Which of 11 films with (11-20) faces has an electron affinity of 2.009 eV, within 0.050 eV? The electron affinity is calculated with r2SCAN+D3(BJ) in VASP, one candidate at a time. Before these calculations, the crystal structures were relaxed with PBEsol.

For every candidate, earlier calculations provide the band gap, listed below.

\begin{tabular}{lrrr}
\hline
candidate & crystal structure & film & band gap (eV) \\
\hline
GaInSb2(11-20) & P3m1 & 8.9 Å & 1.1 \\
InSb(11-20) & wurtzite & 9.2 Å & 1.3 \\
Cd4BiPCl2(11-20) & – & 9 Å, Bi at the surface & 1.0 \\
CdSe(11-20) & wurtzite & 10.8 Å & 1.9 \\
Na2Li2TeSe(11-20) & R3m & 7.1 Å & 2.8 \\
Si2PbC3(11-20) & P3m1 & 9.9 Å & 0.6 \\
MgSnN2(11-20) & R3m & 6.8 Å & 0.6 \\
Al3GaSb4(11-20) & R3m & 4.4 Å & 1.6 \\
Mg3Te2S(11-20) & P-3m1 & 10.0 Å & 1.0 \\
NaBiS2(11-20) & R-3m & 8.0 Å & 2.1 \\
InCuO2(11-20) & P6\_3/mmc & 8.3 Å & 0.5 \\
\hline
\end{tabular}

For films with (11-20) faces, earlier data suggest the band gap and the electron affinity mostly move in opposite directions: a larger band gap usually means a smaller electron affinity. This steers the search.

First up is GaInSb2(11-20), which gives 3.825 eV.

That is too high, so a crystal with a larger band gap is next: Na2Li2TeSe(11-20), whose band gap is 2.8 eV. It gives 2.044 eV.

That matches 2.009 eV closely enough, so this crystal is the one.